### Choosing the pressure that gives FeCoSi4 (R-3m) a wanted density

We look for the pressure at which FeCoSi4 (R-3m) has a density of 5.100 g/cm³. A deviation of up to 0.020 g/cm³ is accepted. The calculations use optB88-vdW in VASP. Calculations are available only at 0, 5, 10 and 15 GPa.

A first calculation at 5 GPa yields 4.963 g/cm³.

At this point the value is too low. The relevant fact is that pressure raises the density. This points to 10 GPa as the next setting. The run gives 5.086 g/cm³. This value is close enough to 5.100 g/cm³. The search ends after two runs.